Using strain along a shortest lattice vector under uniaxial stress to adjust the film height of Bi2S3 (single layer)

For Bi2S3 (single layer), the film height depends on the strain along a shortest lattice vector under uniaxial stress. We look for the setting that gives 6.46 Å, within 0.01 Å, using PET-MAD-S 1.6 in UPET. The choice is restricted. Runs are possible at 0, +1.5, +3 and +6 %, and not at values in between.

We start at 0 %. The result is 6.55 Å. The first setting tried was the outermost one available. The value it produced was too high. Only one direction is left open. The next run uses +1.5 % and returns 6.51 Å. The last two runs define a straight line. It meets the target at about +3.4 %, so we take the nearest setting, +3 %. The result is 6.46 Å. This is within the tolerance of the target, so the search ends after three runs.

All runs mentioned above are shown in the table below. Their order follows the order of the work.

\begin{tabular}{lr}
\hline
strain (\%) & height (Å) \\
\hline
0 & 6.55 \\
1.5 & 6.51 \\
3 & 6.46 \\
\hline
\end{tabular}